Search of crystals of space group P4/mmm for a specified value of formation energy

The aim is to identify which of 12 crystals of space group P4/mmm has a formation energy of -1.71 eV/atom, within 0.07 eV/atom. The formation energy is calculated for one candidate at a time, using PBEsol in VASP. The mean nearest-neighbour distance of each candidate is known from earlier calculations and is listed below.

```
candidate      mean nearest-neighbour distance (Å)
AlCuRh2                                      2.553
TiRh2W                                       2.709
Al2Fe6C                                      2.152
TaAl2W                                       2.759
BaGa2SnO6                                    2.068
CdSnO2                                       2.419
Ba2Ca2CdPd3O8                                2.154
MnCoPt6                                      2.713
Ba2MnHgO4                                    2.243
CuAgCl2                                      2.629
ScNbCd2O6                                    2.092
La6InHgC2                                    2.784
```

Among crystals of space group P4/mmm, a larger mean nearest-neighbour distance has mostly been found together with a higher formation energy in earlier results, and the search is directed accordingly.

1. The first candidate is Al2Fe6C, whose formation energy comes out as -0.22 eV/atom.
2. The target has been exceeded, which calls for a smaller mean nearest-neighbour distance. The next candidate is BaGa2SnO6, with 2.068 Å, and the result is -1.71 eV/atom.

The value agrees with the target of -1.71 eV/atom within the tolerance, so this crystal is the one being looked for.